### Matching a target volume per atom within a set of crystals of four elements

The question is which of 13 crystals of four elements has a volume per atom of 12.68 Å³, within 0.90 Å³. The volume per atom is calculated for one candidate at a time with PBEsol in VASP 6.6.1.

Here is the mean atomic mass of every candidate, which is already available.

```
candidate           mean atomic mass (u)
Al6SbAsP4 (Pm)                     40.21
Cd2SnPb2Se5 (R3m)                 115.28
TiNb2Co7Mo3 (R3m)                  71.85
ZrTiGe2O8 (Immm)                   34.36
Zr2TiMoN2 (Amm2)                   59.05
CdHg4Te4S (Cm)                    145.72
Sc2AlInN4 (Imma)                   35.97
NbFeSn2O6 (P4/mmm)                 48.22
ZrTi2TaSi8 (Pmm2)                  49.38
NaLiBi2Se4 (P4mm)                  95.47
RbYTeO (Pmm2)                      79.49
GaInCo6N2 (P4/mmm)                 56.62
Ca2TiRuO6 (Pmm2)                   32.51
```

Earlier results show that, for crystals of four elements, those with a higher mean atomic mass mostly have a larger volume per atom. The choice of candidates follows this. The first candidate, GaInCo6N2, gives 10.46 Å³. Too low, so the next choice is TiNb2Co7Mo3, whose mean atomic mass is higher at 71.85 u. The result is 12.57 Å³. That is within tolerance, so this crystal is the answer to the search.